Calculations with PBEsol in the unnamed code were used to determine the biaxial strain in the (100) plane for which Si3GeO8 (C2/m) reaches a static permittivity of 12.16, within 0.04. Calculations are available only at -1, 0, +1 and +2 %, so the answer is limited to these settings.

A first calculation at 0 % yields 11.87.

As the result is too low and the direction is not yet known, a second run at +2 % followed, giving 12.48.

The last two runs, joined by a straight line, suggest roughly +1.0 %, and the nearest setting we could use, +1 %, yields 12.13.

The target, 12.16, is thus reached within the tolerance after three runs, and the search ends.